### Thickness of a film with (11-20) faces as a means to set the surface energy of Al2PN (P3m1)

At which thickness of a film with (11-20) faces does the surface energy of Al2PN (P3m1) come to 0.791 J/m², within 0.030 J/m²? This is answered with r2SCAN in GPAW. The calculations cover only the settings 5.2, 7, 8.7 and 10.5 Å.

The search starts at 7 Å. This gives 0.445 J/m². The result is too low, but one run cannot show which way to move. A second run at 5.2 Å gives 0.788 J/m². This meets the target of 0.791 J/m² within the tolerance. The search is complete.